Locating the pressure at which InTl2I3 (Cmmm) attains a given density

The task is to find the pressure that brings the density of InTl2I3 (Cmmm) to 7.567 g/cm³ within 0.050 g/cm³. To this end, calculations were performed with PBEsol in VASP. The available settings are limited to 0, 1.5, 3 and 4.5 GPa, and calculations at intermediate values are not possible.

The initial run was made at 0 GPa and produced 7.131 g/cm³.

It is established that pressure raises the density. Given that the value so far is too low, the next setting to examine is 1.5 GPa, and its result is 7.543 g/cm³. The tolerance is met, and the search is accordingly closed.